The search covers 13 crystals with the zinc-blende structure and looks for a volume per atom of 17.95 Å³ ± 0.80 Å³. Each candidate gets its own PET-OMat-S calculation in UPET. Already known for each candidate is the mean atomic mass, listed here:

\begin{tabular}{lr}
\hline
candidate & mean atomic mass (u) \\
\hline
MoN & 55 \\
NiS & 45 \\
TaSi & 105 \\
TaC & 96 \\
ZrAs & 83 \\
GaBi & 139 \\
GdO & 87 \\
CuF & 41 \\
CdO & 64 \\
HgTe & 164 \\
GdS & 95 \\
ZnTe & 96 \\
CuI & 95 \\
\hline
\end{tabular}

In crystals with the zinc-blende structure, a higher mean atomic mass usually comes with a larger volume per atom, according to earlier results. The search relies on this. For CuF, the first candidate, the calculation gives 14.28 Å³. The value is too low. Next comes CdO, with a higher mean atomic mass of 64 u, and it gives 17.09 Å³. From a straight line through the last two points, the target falls at a mean atomic mass of about 71 u. We take ZrAs (83 u), the nearest one left, and get 27.86 Å³. No candidate is left to try in the range that matters. The rule guiding the search, together with the results so far, puts the mean atomic mass of the wanted crystal between 64 u and 83 u. The closest value so far is 17.09 Å³, for CdO. The search ends here.